### Finding the biaxial strain in the (0001) plane that gives ZnSiAsP (R3m) a chosen density

For ZnSiAsP (R3m), a density of 4.12 g/cm³ is targeted, with a tolerance of 0.01 g/cm³. The biaxial strain in the (0001) plane is varied, and each setting is calculated with PBE in GPAW 26.7.0. The available runs cover the settings -3, -2, -1 and 0 %. No other setting can be run.

The search begins at 0 %, which gives 3.94 g/cm³. It is known that stretching a crystal usually lowers its density. With the current value too low, this fixes the side on which the next setting lies. The run at −2 % gave 4.06 g/cm³. A linear estimate puts the target at roughly −3.0 %. The nearest setting, −3 %, gives 4.12 g/cm³. With this result, the target of 4.12 g/cm³ is met within the tolerance. The search is complete.